The question is which biaxial strain in the (100) plane brings the mean nearest-neighbour distance of CsRbSn2Br6 (P4/mmm) to 3.149 Å, within 0.002 Å. It is answered by PET-OMat-S+D3(BJ) calculations carried out with UPET 0.3.1. Runs are available at 0, +1, +2 and +3 % and at no intermediate or further settings.

The first calculation is done at +3 % and gives 3.168 Å. It is known that stretching a crystal usually moves its atoms apart. With the current value too high, this points to +1 % as the next setting. The run gave 3.149 Å. This meets the target within the tolerance. The search stops here, with two runs made in total.